For La3Sc2N5 (C2/m), we search for the pressure that brings the lattice parameter b to 3.439 Å, allowing a deviation of 0.003 Å. All runs use MACE-MPA-0+D3(BJ) in MACE 0.3.16. Only the following settings are available for runs: 0, 1.5, 3 and 6 GPa.

We begin at 0 GPa and obtain 3.454 Å. At this stage the value is too high. Physics helps with the next step: pressure usually shortens the lattice parameters. We therefore choose 1.5 GPa, which gives 3.440 Å. That is within the tolerance, and the search is complete.